The aim is to find the pressure for which TiCo (CsCl type) has a density of 6.803 g/cm³, with a tolerance of 0.020 g/cm³. Each run is a calculation with r2SCAN in VASP 6.6.1. Keep in mind that runs exist for 0, 4, 8 and 12 GPa only.

A first calculation at 8 GPa yields 6.956 g/cm³. At this point the result is too high. It is known that pressure raises the density. The search therefore continues with 4 GPa, and the value becomes 6.806 g/cm³. This meets the target within the tolerance. In total the search took two runs.